A mean nearest-neighbour distance of 2.5140 Å, within 0.0100 Å, is sought among 12 crystals that contain manganese. Candidates are calculated one after another with PET-OMat-S in UPET. The mean atomic mass of each candidate is already known. It is listed below.

| candidate | structure | mean atomic mass (u) |
|---|---|---|
| NbMnGe2 | P2_1 | 73 |
| MnZnSe2 | P3m1 | 70 |
| MnNiPd2O4 | C2/m | 49 |
| MnCoRhGe | F-43m | 72 |
| MnNi4Ge3 | Im-3m | 63 |
| MnInNiSn | F-43m | 87 |
| MnAuSn | half-Heusler | 124 |
| Mn4RhIr3Si4 | Pm | 84 |
| MnNi5 | Cmmm | 58 |
| MnAl2ReSi2 | P-4m2 | 59 |
| MgMnSeS | Pmm2 | 48 |
| MnCuAs | P4/nmm | 64 |

Among crystals that contain manganese, a higher mean atomic mass mostly goes with a larger mean nearest-neighbour distance, according to earlier results. The search made use of this.

MnCoRhGe is calculated first. Its mean nearest-neighbour distance comes out as 2.5673 Å. This lies above the target. A lower mean atomic mass is needed. MnCuAs has 64 u and gives 2.4801 Å. A straight line through the two latest results points to a mean atomic mass near 67 u. MnZnSe2 has a mean atomic mass of 70 u, the closest among those left. The result is 2.5072 Å. The crystal meets the condition. The search took three runs.